Screening crystals that contain gold by maximum atomic spin moment

To find a crystal with a maximum atomic spin moment of 1.54 μB (within 0.10 μB) among 12 crystals that contain gold, I ran LDA calculations in SIESTA 5.4.2, one candidate after another. For the geometries, I used structures that had been relaxed with PBEsol beforehand.

Here are the densities of states near the Fermi level of the candidates, as known from previous calculations:

```
candidate           DOS within 0.2 eV of the Fermi level (states/eV per atom)
MnAu2 (I4/mmm)                                                           0.32
Mn2Au5 (C2/m)                                                            0.36
In3Co4Au (P-6m2)                                                         1.14
VAu2 (Immm)                                                              1.17
Ni2AuPd (I-4m2)                                                          1.62
Mn2NiAuSb2 (R3m)                                                         0.32
Mn3Au2PtSb3 (P3m1)                                                       0.35
Fe3Au (Cu3Au type)                                                       0.97
Ni3Au (Cu3Au type)                                                       1.73
TiCu2Au (P4/mmm)                                                         0.95
NiAuO2 (P6_3/mmc)                                                        0.62
MnAl5Co2AuPt (Pm)                                                        0.47
```

Past results for crystals that contain gold show the density of states near the Fermi level and maximum atomic spin moment moving in opposite directions for the most part, with a higher density of states near the Fermi level generally meaning a smaller maximum atomic spin moment. That shaped the order of the search. Mn2NiAuSb2 was calculated first and gave a maximum atomic spin moment of 4.02 μB. Since the result is above the target, I picked VAu2, whose density of states near the Fermi level is higher, at 1.17 states/eV per atom. It came out at 1.63 μB. This crystal fits the target, so no further candidates needed checking.